There are 9 crystals that contain selenium to choose from. We want one with a density of states near the Fermi level of 0.556 states/eV per atom, give or take 0.010 states/eV per atom. We calculate one candidate at a time with optB88-vdW in SIESTA.

The following table gives the volume per atom of every candidate, taken from earlier calculations.

| candidate | volume per atom (Å³) |
|---|---|
| CrSe2 (P-3m1) | 20.9 |
| Co2SeSO (P-6m2) | 13.7 |
| TaCrSe2S2 (P3m1) | 19.8 |
| Zr2SeN (P4/mmm) | 16.9 |
| PtWSe4 (P2/m) | 22.7 |
| ReSnSe4 (P2/m) | 24.5 |
| GaInTeSe2 (Cm) | 27.3 |
| Ga4Te5Se (R-3m) | 27.5 |
| Ni2SeSO (P-6m2) | 13.9 |

The choice was guided by earlier results for crystals that contain selenium. In that group, those with a larger volume per atom mostly have a lower density of states near the Fermi level. First we calculate GaInTeSe2. It gives 0.206 states/eV per atom. The result is below the target. The next candidate should have a smaller volume per atom. We choose Zr2SeN, at 16.9 Å³. It gives 0.615 states/eV per atom. Fitting a straight line to the last two results, we expect the target at a volume per atom of about 18.4 Å³. The best match left is TaCrSe2S2, with 19.8 Å³. This gives 0.552 states/eV per atom. This result is within the tolerance, so the search is over. This is the crystal we wanted.